The aim here is to find the share of As replaced by Sb at which the mean nearest-neighbour distance of Ga4In2As5P (Pm) equals 2.58 Å to within 0.01 Å. The calculations use SevenNet-l3i5 as implemented in SevenNet. Calculations are available only at 0, 20, 60, 80 and 100 %.

At 20 %, the starting point, the value is 2.50 Å. The result lies below the target. To find out which way to move, a second run is made at 0 %, giving 2.48 Å. A linear estimate from the last two runs places the target near 100 %. The closest setting that can be used is 100 %, and it yields 2.61 Å. A straight line through the previous two results crosses the target at about 77 %. Taking the nearest available setting, 80 %, yields 2.58 Å. This satisfies the tolerance around the target 2.58 Å, and the search concludes after four runs.